The aim is to find, among 10 crystals of space group Fm-3m, one with a transverse speed of sound of 3.308 km/s (tolerance 0.080 km/s). Each candidate is calculated in turn with LDA in VASP. The volume per atom of each candidate is known from earlier calculations:

\begin{tabular}{lr}
\hline
candidate & volume per atom (Å³) \\
\hline
Sc6In2CN & 17.23 \\
SrTi2PbO6 & 11.65 \\
BaLaFe2O6 & 11.12 \\
Rb2TeCl6 & 26.84 \\
SrHf2PbO6 & 13.50 \\
SrZr2PbO6 & 13.87 \\
SrTi2SnO6 & 11.56 \\
Cs2NaScF6 & 15.83 \\
Mg6SiTe2C & 20.45 \\
Cs2NaFeF6 & 15.25 \\
\hline
\end{tabular}

Previous results for crystals of space group Fm-3m say that a larger volume per atom mostly means a lower transverse speed of sound, at least within this group. The search relies on that.

1. The calculated transverse speed of sound of Cs2NaScF6, the first candidate, is 2.378 km/s.
2. Too low. Moving to a smaller volume per atom, I ran BaLaFe2O6 (volume per atom 11.12 Å³) and got 3.918 km/s.
3. From a straight-line estimate the target should lie at a volume per atom of about 12.99 Å³. Next is SrHf2PbO6 (13.50 Å³), giving 3.349 km/s.

That is close enough to 3.308 km/s to be within the tolerance, so this crystal is the one sought.